Selection from crystals of space group P2_1/m on the basis of formation energy

The aim was to find which of 13 crystals of space group P2_1/m has a formation energy of -0.3776 eV/atom to within 0.0400 eV/atom. Candidates were calculated one after another with VASP at the r2SCAN+D3(BJ) level.

The table below summarizes the mean atomic mass of the candidates, which was known prior to the search.

| candidate | mean atomic mass (u) |
|---|---|
| PtSeS | 102 |
| ScHO2 | 19 |
| MoSe2 | 85 |
| ReMoSe4 | 100 |
| Mo2SeS3 | 61 |
| WMoSe3S | 91 |
| AgCNO | 37 |
| Mo2Te3Se | 109 |
| W2Se3S | 106 |
| ZrTe2S | 95 |
| ReMoTe4 | 132 |
| ReMoS4 | 68 |
| Re2Te3Se | 139 |

The choice of the next candidate was based on earlier results for crystals of space group P2_1/m, according to which a higher mean atomic mass is mostly accompanied by a higher formation energy.

1. A value of -0.4690 eV/atom was obtained for the first candidate, PtSeS.
2. Since the value fell short of the target, W2Se3S, with a higher mean atomic mass of 106 u, was calculated next, yielding -0.7015 eV/atom.
3. The result for W2Se3S moved away from the target, contrary to the rule of thumb, which indicates that the mean atomic mass is not the only factor. The search was nevertheless continued. Since the value fell short of the target, ReMoTe4, with a higher mean atomic mass of 132 u, was calculated next, yielding -0.1419 eV/atom.
4. A straight line through the last two results put the target at a mean atomic mass of about 121 u. Of the candidates left, Mo2Te3Se came nearest, at 109 u, and gave -0.3900 eV/atom.

This crystal is therefore the one that was sought, and the search was ended.